Finding the biaxial strain in the (001) plane that gives Ca (fcc) a chosen Fermi velocity

The Fermi velocity of Ca (fcc) is to reach 3.511 ×10⁵ m/s within 0.020 ×10⁵ m/s. The biaxial strain in the (001) plane needed is found by calculations with PBEsol in SIESTA. Only the settings -4.5, -3, -1.5 and 0 % are available for runs.

Starting at 0 %, the result is 3.914 ×10⁵ m/s. -3 % is tried next, as the first run, made at the outermost setting, came out too high and left settings on one side only. Result: 3.764 ×10⁵ m/s. Still short of the target after a step the right way. At -4.5 %, further on, the result is 3.517 ×10⁵ m/s. The search is complete after three runs, as this result lies within tolerance.